**Dependence of the band gap of MgZnO2 (P3m1) on thickness of a film with (11-20) faces**

This search addresses the thickness of a film with (11-20) faces at which MgZnO2 (P3m1) attains a band gap of 2.327 eV (tolerance 0.004 eV), using GPAW at the revPBE level. The geometries used here were obtained from an earlier relaxation with PBEsol. Calculations were restricted to 4.9, 6.5, 8.2 and 9.8 Å.

The first run, at 6.5 Å, gives 2.319 eV. This falls short of the target, and with only one run available the direction of change is unknown. A run at 9.8 Å gives 2.160 eV. The last step went in the wrong direction, so 4.9 Å, on the other side, is tried next, giving 2.328 eV. With this value, the target of 2.327 eV is reached within the tolerance after three runs, and the search was stopped.